Among 12 crystals that contain sulfur, the aim is to find one with an effective electron mass of 0.42 mₑ, within 0.02 mₑ. The effective electron mass is calculated with rev-vdW-DF2 in CP2K 2026.2, one candidate at a time. The atomic positions and cell shapes had been optimised with PBE+D3(BJ) in advance. The starting point is the minimum direct gap of each candidate, taken from earlier calculations. The table lists them.

```
candidate	structure	minimum direct gap (eV)
Ga3InS4	P3m1	1.0
W3MoSe6S2	P3m1	1.2
In3Se2S	Cm	0.3
W2MoSe2S4	Cm	1.4
ZrSeS	P3m1	1.2
PtSnS4	P2/m	1.0
WMoSe2S2	P-6m2	0.7
ZrHfSn2S8	Pm	1.1
Pd3P2S8	P-3m1	1.5
NbReMo2S8	Pm	0.9
Sn3Se5S	P3m1	0.8
WS2	P6_3/mmc	1.9
```

The choice among candidates rests on a trend seen earlier for crystals that contain sulfur. There, a larger effective electron mass mostly accompanies a larger minimum direct gap.

The search starts with NbReMo2S8, which gives 0.71 mₑ.

The value exceeds the target, so the search moves to a smaller minimum direct gap. The next candidate, In3Se2S, has 0.3 eV. It yields 0.07 mₑ.

A linear estimate based on the two most recent results suggests a minimum direct gap of about 0.6 eV. The nearest remaining crystal is WMoSe2S2, whose minimum direct gap is 0.7 eV. It gives 0.49 mₑ.

The search ends without a match. The results so far and the rule that guided the search put the minimum direct gap of the wanted crystal between 0.3 eV and 0.7 eV. None of the untried candidates falls in that range. The closest result was that of WMoSe2S2, at 0.49 mₑ.